# A target maximum gap near the Fermi level among point defects in crystals that contain silicon

The search covers 10 point defects in crystals that contain silicon and stops at one whose maximum gap near the Fermi level is 3.6 eV, within 0.1 eV. Calculations use PBE in VASP, one candidate per run.

Earlier calculations give the distance to the site's neighbours of each candidate, listed below.

| candidate | crystal structure | defect | mean distance to neighbours (Å) |
|---|---|---|---|
| SiSn3O8 | Cmmm | N-doped, cell of 24 atoms | 2.04 |
| Si3N4 | I-43d | 6.25% O | 1.84 |
| Si | diamond | Sb-doped, cell of 32 atoms | 2.59 |
| Mg2SiSnN4 | I-4 | Ga-doped, cell of 32 atoms | 1.98 |
| Si4Ge | Imma | In-doped, cell of 30 atoms | 2.56 |
| HfSiSn2O8 | C2/m | Al-doped, cell of 36 atoms | 1.97 |
| SiC | P6_3mc | N-doped, −1% biaxial strain in the (0001) plane, cell of 32 atoms | 1.92 |
| Si3Ge | R-3m | Ga-doped, cell of 32 atoms | 2.41 |
| Si5Ge | C2/m | Sn-doped, cell of 24 atoms | 2.55 |
| SiO2 | P4_12_12 | 12.5% Ga | 1.83 |

The choice of candidate follows a trend from earlier results for point defects in crystals that contain silicon: where the distance to the site's neighbours is larger, the maximum gap near the Fermi level is mostly smaller. The first candidate is Ga-doped Mg2SiSnN4, with a maximum gap near the Fermi level of 2.1 eV. To raise the result, the search moves to a smaller distance to the site's neighbours, choosing SiO2 with 12.5% Ga (1.83 Å). Its result is 5.1 eV. Linear estimate from the last two results: a distance to the site's neighbours of about 1.91 Å. Nearest candidate left: N-doped SiC, with 1.92 Å, giving 1.4 eV. The last two results define a straight line that meets the target at a distance to the site's neighbours of about 1.87 Å. The nearest remaining candidate, Si3N4 with 6.25% O at 1.84 Å, yields 3.6 eV. This crystal is the one that was looked for, and the search ends after four runs.